We want the strain normal to the plane of Ta5NbSb2 (P-4m2) to be 1.280 %, within 0.100 %, and vary the biaxial strain in the (001) plane to get there. The calculations use PET-OMAD-S in UPET 0.3.1. The available settings are -2, -1, +1 and +2 %. Runs at other values are not possible.

At +2 % the result is −1.140 %. Current value: too low. Because a crystal that is stretched in a plane usually gets thinner across it, the search moves toward +1 %. Result: −0.582 %. Drawing a straight line through the last two points puts the target near −2.3 %. We run at −2 %, the closest setting, and get 1.309 %. That is close enough to the target 1.280 %, and the search ends after three runs.